We're looking through 10 crystals of space group Cm for a Young's modulus of 147.4 GPa, with a tolerance of 9.0 GPa. The Young's modulus of each candidate is calculated with PET-MAD-S 1.6 in UPET 0.3.1 as we go. So we start from what earlier calculations give for the volume per atom of each candidate:

| candidate | volume per atom (Å³) |
|---|---|
| Si3Ge2SnC2 | 16.51 |
| RbKCu6S4 | 18.25 |
| Mg3Zn2Cd3Se3S5 | 24.05 |
| NbV3N5 | 9.89 |
| Ta4NbMoC6 | 11.03 |
| AlGa3PN3 | 13.14 |
| Ga2In3Sb4As | 31.07 |
| Si7Ge5 | 21.18 |
| GeSnTeS | 27.72 |
| HfSnC2 | 15.89 |

We can lean on earlier results here. For crystals of space group Cm, a larger volume per atom mostly comes with a lower Young's modulus.

The first candidate is Ga2In3Sb4As, and it gives 62.7 GPa. Below the target. Next is Mg3Zn2Cd3Se3S5, whose volume per atom is smaller at 24.05 Å³, giving 53.4 GPa. So Mg3Zn2Cd3Se3S5 is a step the wrong way, which tells us there's more to this than the volume per atom. Since the result falls short of the target, we moved to a smaller volume per atom and calculated RbKCu6S4 (18.25 Å³), obtaining 56.6 GPa. This undershoots. The search turns to AlGa3PN3, whose volume per atom is smaller at 13.14 Å³. The result is 214.0 GPa. Drawing a straight line through these two points, the target falls near a volume per atom of 15.30 Å³. Closest among the remaining crystals is HfSnC2 (15.89 Å³), which gives 150.7 GPa. Here we have it: this crystal is the one we wanted.